For GaBP2 (P3m1), the goal is a band gap of 0.34 eV within 0.01 eV, and the biaxial strain in the (0001) plane that gives it is sought through PBEsol calculations in VASP 6.6.1. Only the settings 0, +1, +2 and +3 % were available for the runs.

At 0 %, the first run yields 0.24 eV. Starting at the edge of the range produced a result that was too low. The search therefore continues on the one remaining side with +1 %, for which the calculation gives 0.34 eV. Here the target of 0.34 eV is met within the tolerance, after two runs in total.